## Finding the biaxial strain in the (0001) plane that gives GaIn3Se3S (P3m1) its target strain normal to the plane

We want the biaxial strain in the (0001) plane at which the strain normal to the plane of GaIn3Se3S (P3m1) comes to 0.67 %, give or take 0.07 %. Calculations with PBE+D3(BJ) in VASP should tell us. The settings available for runs are -1, -0.5, +0.5 and +1 %, and only those.

The first run, at +1 %, gives -0.73 %. So far the result is too low. We know that a crystal that is stretched in a plane usually gets thinner across it, so that points to +0.5 % as the next setting. It gives -0.35 %. A linear estimate from the last two points puts the target near -0.84 %, so we run the closest setting, -1 %, and get 0.66 %. The search ends here, since this is within the tolerance. Total: three runs.